## Search among crystals of space group Imm2 that contain silicon for a target volume per atom

Among 12 crystals of space group Imm2 that contain silicon, one with a volume per atom of 21.6 Å³, within 0.5 Å³, is sought. The volume per atom is calculated for one candidate after another with PBEsol in VASP 6.6.1.

Values of the mean atomic mass are known for all candidates and are summarised below.

| candidate | mean atomic mass (u) |
|---|---|
| La2AuIrSi2 | 121 |
| CaSi6N8 | 21 |
| HfSi2GeO8 | 36 |
| SiGe5 | 65 |
| Mg2Cu2SiGeO8 | 29 |
| SiC3 | 16 |
| ZrHfSi2O8 | 38 |
| NiPtRuSi6 | 58 |
| La2HgSi2Pb | 124 |
| NbW3Si7Ge | 76 |
| Ti5NiSi3Ge3 | 50 |
| NiPdPtSi6 | 59 |

For crystals of space group Imm2 that contain silicon, a higher mean atomic mass has mostly been found together with a larger volume per atom. The next candidate is chosen on this basis. As the first candidate, NiPdPtSi6 is calculated, and its volume per atom comes out as 15.0 Å³. Too low a value is obtained, so the search moves to a higher mean atomic mass. For La2AuIrSi2, with 121 u, the result is 21.9 Å³. With this result, the search is concluded. This crystal meets the target.